The question is which of 12 crystals of space group P4/mmm reaches a Debye temperature of 467 K to within 10 K. Candidates are calculated one after another with MACE-MPA-0 in MACE 0.3.16. The candidates and their mean nearest-neighbour distance, as obtained in earlier calculations, are set out below.

\begin{tabular}{lr}
\hline
candidate & mean nearest-neighbour distance (Å) \\
\hline
CoPdSn4 & 2.73 \\
SbBrO2 & 2.15 \\
Ba2NbGaO6 & 2.17 \\
Ba3Zr2SnO9 & 2.28 \\
Ni2Si5 & 2.37 \\
Ta5CoMo4 & 2.76 \\
Rb2KAuO & 2.93 \\
MgGa6Pd & 2.63 \\
Ba2CaHf3O9 & 2.24 \\
Ni3RuSi8 & 2.36 \\
ZrHfSiGe & 2.70 \\
Ti2TaNbC4 & 2.19 \\
\hline
\end{tabular}

For crystals of space group P4/mmm, previous results show that the Debye temperature is mostly lower where the mean nearest-neighbour distance is larger. The next candidate is chosen with this in mind.

Candidate 1: CoPdSn4. Result: 222 K.

Too low. Moving to a smaller mean nearest-neighbour distance, the search takes Ni3RuSi8, whose mean nearest-neighbour distance is 2.36 Å, and obtains 400 K.

Joining the two latest results by a straight line places the target near a mean nearest-neighbour distance of 2.22 Å. Ba2CaHf3O9, with 2.24 Å, is the nearest remaining candidate and yields 465 K.

The value 465 K for Ba2CaHf3O9 satisfies the target of 467 K, which ends the search after three runs.